At which biaxial strain in the (001) plane does the net spin moment per atom of Fe2CoNi (P4/mmm) reach 1.127 μB, within 0.004 μB? Calculations with LDA in FLEUR MaX-R8.1 are used to answer this question. Calculations are available only at the following settings: -0.5, 0, +0.5 and +1 %.

The first run, at +0.5 %, gives 1.155 μB. Because the value is above the target and its trend is not yet known, the next run is placed at 0 %. It gives 1.127 μB. With 1.127 μB at 0 %, the target of 1.127 μB is reached, and two runs have been made in total.